# Which of the crystals of space group R3 that contain oxygen has the density we need

Among 12 crystals of space group R3 that contain oxygen, the aim was to find one whose density is 6.572 g/cm³, give or take 0.100 g/cm³. Each candidate was calculated in turn with SevenNet-0, using SevenNet.

For guidance, the table below gives the known mean atomic mass of each candidate.

| candidate | mean atomic mass (u) |
|---|---|
| Ti2MnCdO6 | 35.9 |
| ZnCuSn2O6 | 46.2 |
| LuSc3Al2Ga2O12 | 34.8 |
| AlInO3 | 38.0 |
| MgZrCdGeO6 | 39.7 |
| Hf2FeNiO6 | 56.8 |
| ScTiBi2O6 | 60.7 |
| Sc2MnBiO6 | 45.0 |
| YAl3O6 | 26.6 |
| Li2HfWO6 | 47.2 |
| GaAuSn2O6 | 60.0 |
| YGa2InO6 | 43.9 |

Among crystals of space group R3 that contain oxygen, a higher mean atomic mass usually goes with a higher density, at least in earlier results. That steered which candidates I picked.

1. ScTiBi2O6 was calculated first and gave a density of 7.503 g/cm³.
2. Since the result is above the target, I picked Hf2FeNiO6, whose mean atomic mass is lower, at 56.8 u. It came out at 7.947 g/cm³.
3. So Hf2FeNiO6 broke the rule of thumb by moving away from the target, and the mean atomic mass isn't all that matters. The search carries on from here. With the result too high, I turned to YGa2InO6, which has a lower mean atomic mass (43.9 u), and obtained 6.065 g/cm³.
4. A linear estimate based on the last two runs points to a mean atomic mass of about 47.4 u, so I took Li2HfWO6, whose mean atomic mass of 47.2 u is the nearest remaining. It gave 7.088 g/cm³.
5. A straight line through the last two results puts the target at a mean atomic mass of about 45.5 u. Of those left, Sc2MnBiO6 comes nearest with 45.0 u, and it gave 5.844 g/cm³.
6. Drawing a straight line through the two latest results gives about 46.3 u for the mean atomic mass. ZnCuSn2O6, at 46.2 u, is the nearest of the remaining crystals, and its result was 6.512 g/cm³.

So this is the crystal in question, and the search ended after six runs.